The question is simple: for which share of V replaced by Nb does the volume per atom of V3Ni (Pm-3n) come to 14.20 Å³, within a margin of 0.40 Å³? Calculations with SevenNet-0 in SevenNet 0.13.0 supply the answer. Only certain settings are open to the calculations here, namely 0, 16.7, 66.7, 83.3 and 100 %.

At 100 %, the starting point, the result is 16.64 Å³. The search began at an extreme setting, and the result came out too high. That leaves settings on one side only. Trying 83.3 % next gives 15.98 Å³.

A linear estimate from the last two runs points to roughly 38 %, so the next run is at 16.7 %, the nearest available, giving 13.52 Å³. Because the target falls between the results for 16.7 % and 83.3 %, the next setting is 66.7 %, which lies between them. It gives 15.36 Å³. No available setting hits the target. The neighbouring settings 16.7 % and 66.7 % bracket 14.20 Å³, yet both miss it by more than the tolerance allows. The nearest result comes from 16.7 %, with 13.52 Å³. Interpolating linearly between them puts the target at roughly 35 %.

The full sequence of calculations, as described above, is set out in the table below.

| share replaced (%) | volume per atom (Å³) |
|---|---|
| 100 | 16.64 |
| 83.3 | 15.98 |
| 16.7 | 13.52 |
| 66.7 | 15.36 |